This section describes a search for the biaxial strain in the (001) plane that brings the mean nearest-neighbour distance of TaW3C2N2 (Pmm2) to 2.189 Å, within a tolerance of 0.001 Å. All runs used PBEsol in VASP. Only the settings -1, 0, +1 and +2 % are accessible in these calculations.

A first run at -1 % gives 2.173 Å. At this point the value is too low. It is known that stretching a crystal usually moves its atoms apart. Following this, we chose +1 %, which gives 2.189 Å. With this, the target of 2.189 Å is met within the tolerance, and the search is finished after two runs.